Finding a crystal with a chosen bulk modulus among crystals that contain scandium

Which of 11 crystals that contain scandium has a bulk modulus of 138.8 GPa, within 3.0 GPa? To find out, I calculated the bulk modulus with PET-OMAD-S in UPET 0.3.1 for one candidate after another.

Each candidate's volume per atom is known from earlier calculations and is given in the following table.

```json
[
  {"candidate": "Sc3BiN4 (C2/m)", "volume per atom (Å³)": 12.5},
  {"candidate": "Sc3In2N5 (R-3m)", "volume per atom (Å³)": 11.7},
  {"candidate": "Sc2InN3 (I4/mmm)", "volume per atom (Å³)": 11.6},
  {"candidate": "ScInAu2 (Heusler)", "volume per atom (Å³)": 18.6},
  {"candidate": "ScGaNi2 (Heusler)", "volume per atom (Å³)": 13.2},
  {"candidate": "LuScIn2N4 (Cm)", "volume per atom (Å³)": 12.3},
  {"candidate": "Sc2NiPd (Heusler)", "volume per atom (Å³)": 16.4},
  {"candidate": "ScBiH6 (Fm-3m)", "volume per atom (Å³)": 16.7},
  {"candidate": "Y2Sc3AlN6 (Cm)", "volume per atom (Å³)": 12.0},
  {"candidate": "ScInN2 (I-42d)", "volume per atom (Å³)": 14.8},
  {"candidate": "Sc2GaInN4 (R-3m)", "volume per atom (Å³)": 11.1}
]
```

I chose candidates using a trend from earlier results for crystals that contain scandium. Within this group, a larger volume per atom is mostly accompanied by a lower bulk modulus. For the first candidate, Sc3In2N5, I obtained 190.5 GPa. The value lies above the target, so I went on to ScGaNi2, whose volume per atom is larger (13.2 Å³). It gave 138.3 GPa. With this result within the tolerance, the search is over after two runs, and this is the crystal I was after.